The aim here is to find the pressure at which the band gap of CdPbO2 (P4mm) reaches 1.28 eV, within 0.02 eV. The calculations use rev-vdW-DF2 in Quantum ESPRESSO. Only the settings 0, 1.5, 3, 4.5 and 6 GPa were available for the calculations.

At 6 GPa, the first calculation gives 0.97 eV. Because the starting setting was already at the edge of the range, a result that is too low leaves the search with only one direction to move in. Trying 4.5 GPa next gives 1.11 eV. From the last two runs, a linear estimate gives about 2.7 GPa. We take the nearest available setting, 3 GPa, and obtain 1.28 eV. That is close enough to the target of 1.28 eV, and the search stops after three runs.

The runs discussed so far are summarised below in the order in which they were performed.

| pressure (GPa) | band gap (eV) |
|---|---|
| 6 | 0.97 |
| 4.5 | 1.11 |
| 3 | 1.28 |